The task: find the biaxial strain in the (100) plane at which Ir2RuWO8 (Cmmm) has a mean nearest-neighbour distance of 1.9902 Å, within 0.0010 Å. We calculate with MACE-MPA-0 in MACE. Runs are available at -3, -2, -1 and 0 % and at no other setting, so the answer must be one of these.

At 0 %, our first run yields 1.9983 Å. The last value is too high, and stretching a crystal usually moves its atoms apart. So we step to -1 %, where the calculation returns 1.9896 Å. That value lies close enough to the target, 1.9902 Å, and we stop after two runs. If we interpolate between the runs, exactly 1.9902 Å lies at about -0.93 %.